Identifying one of the crystals of three elements with a specified bulk modulus

The task is to find which of 15 crystals of three elements has a bulk modulus of 84.0 GPa, within 5.0 GPa. The bulk modulus is calculated for one candidate at a time with GFN1-xTB in tblite. For each candidate, the mean nearest-neighbour distance is available from earlier work and is summarised here.

```
candidate          mean nearest-neighbour distance (Å)
Al4As3P (Pm)                                      2.39
Si4GeSn3 (Pm)                                     2.46
SiGe4Sn5 (R3m)                                    2.57
Al2AsP (P-3m1)                                    2.55
ScIn5N6 (Cm)                                      2.08
Si5SnN8 (Pm)                                      1.77
Si7GeSn4 (Pm)                                     2.44
Zr2CuSe4 (spinel)                                 2.54
AlGa5As6 (R3)                                     2.46
Be6TeSe5 (Cm)                                     2.24
In5As3P2 (R3m)                                    2.60
GeSnC14 (P-4m2)                                   1.65
Si5PbN8 (I-4)                                     1.79
B5As2P3 (R3m)                                     1.99
Al5InP6 (P3m1)                                    2.41
```

Earlier results for crystals of three elements show that those with a larger mean nearest-neighbour distance mostly have a lower bulk modulus. This trend guides the choice of candidates here. Starting with Al4As3P, the result was 68.0 GPa. As the value is too low, the search moved to a smaller mean nearest-neighbour distance, choosing Be6TeSe5 (2.24 Å). The calculation gave 86.7 GPa. The result matches the target of 84.0 GPa, so this is the crystal that was looked for. The search took two runs.